Finding the strain along [1-100] under uniaxial stress that gives In2O3 (R-3c) a chosen mean nearest-neighbour distance

We look for the strain along [1-100] under uniaxial stress at which In2O3 (R-3c) has a mean nearest-neighbour distance of 2.1174 Å. A result within 0.0010 Å of this counts as a match. All runs use PBEsol in VASP 6.6.1. To answer this, we work with a short list of settings: -4.5, -3, -1.5 and 0 %. No other settings can be used for the runs.

To start, we run the calculation at 0 %. It gives 2.1330 Å.

Let us use what we know from physics. The current value is too high, and stretching a crystal usually moves its atoms apart. That points us toward -3 %, and the calculation gives 2.1177 Å. This is close enough to the target of 2.1174 Å, so the search ends after two runs.